### Search among crystals of two elements for a given band gap

Target: a band gap of 7.27 eV ± 0.30 eV. Candidates: 8 crystals of two elements. Method: r2SCAN+D3(BJ), the unnamed code, one candidate per run. For each candidate the mean atomic mass is known in advance. The table gives these values.

```
candidate,mean atomic mass (u)
Al2O3 (R-3c),20
VN (rock salt),32
CF4 (C2/c),18
Ta2O5 (Pmmn),63
Se2C (R-3c),57
TiO2 (I4_1/amd),27
MoP (WC type),63
ZnSe (wurtzite),72
```

For crystals of two elements, previous results show that the band gap is mostly smaller where the mean atomic mass is higher. The next candidate is chosen with this in mind.

The calculation of CF4, as first candidate, yields 10.47 eV. Above target. Next: VN, higher mean atomic mass (32 u). Result: 0.00 eV. The last two results, taken on a straight line, point to a mean atomic mass of about 22 u. The next candidate is therefore Al2O3 (20 u), giving 7.25 eV. That identifies the crystal in question, and the search stops here.